### Tuning the lattice parameter a of InP (zinc blende) by pressure

Goal: find the pressure at which InP (zinc blende) has a lattice parameter a of 5.8545 Å, within 0.0080 Å. We use PBEsol calculations in VASP. Values are available at 0, 1.5, 3 and 6 GPa. Other settings have no entries.

At 0 GPa, the first run gives 5.8790 Å. So far the result is too high. We know that pressure usually shortens the lattice parameters. This points to 3 GPa, which gives 5.7995 Å. A straight line through the last two runs reaches the target at about 0.9 GPa. The nearest available setting is 1.5 GPa. It gives 5.8375 Å. No setting meets the target. 0 GPa and 1.5 GPa are neighbours, and the target of 5.8545 Å lies between their results. Neither result is within the tolerance. The closest is 1.5 GPa, with 5.8375 Å. A straight line between the two results reaches 5.8545 Å at about 0.9 GPa.